## Screening of crystals of space group Fm-3m for a chosen density

This section looks among 11 crystals of space group Fm-3m for one whose density lies within 0.6 g/cm³ of 9.0 g/cm³. Each candidate was calculated in turn with LDA in GPAW 26.7.0. The candidates and their known mean atomic masses are as follows.

| candidate | mean atomic mass (u) |
|---|---|
| Ba2ZrHfO6 | 64 |
| W3Mo | 162 |
| AgW3 | 165 |
| Cd6Mo | 110 |
| Cs2AgSbCl6 | 71 |
| Rb2SnCl6 | 56 |
| NaLaSn2O6 | 50 |
| Li6CdCl8 | 29 |
| K2SnCl6 | 46 |
| Cs2TlNiF6 | 64 |
| Ba2FeI6 | 121 |

The choice was guided by earlier results for crystals of space group Fm-3m, in which a higher mean atomic mass mostly came with a higher density.

I began with Cs2TlNiF6, which gave 6.5 g/cm³. This is too low, so I turned to a crystal with a higher mean atomic mass: Cs2AgSbCl6, whose mean atomic mass is 71 u. It gave 4.2 g/cm³. The result for Cs2AgSbCl6 moved away from the target, against the rule of thumb, so the mean atomic mass is not all that counts. With the result too low, a higher mean atomic mass was called for, and Cd6Mo (110 u) came next, giving 9.2 g/cm³. That places the crystal within the tolerance, and the search among the candidates ended there.